We sought the strain along [010] under uniaxial stress at which the density of La2Ti2O7 (Cmc2_1) reaches 5.925 g/cm³, within 0.007 g/cm³, using PBEsol calculations in Quantum ESPRESSO. No setting other than -3.6, -2.4, -1.2 and 0 % is accessible to the calculations.

The starting point was 0 %, which gave 5.884 g/cm³. So far the result is too low. It is known that stretching a crystal usually lowers its density. The search therefore moves to -1.2 %. There the value is 5.929 g/cm³. This lies within the tolerance of the target value. No further runs are needed. Interpolating between the runs, exactly 5.925 g/cm³ would be reached at about -1.09 %.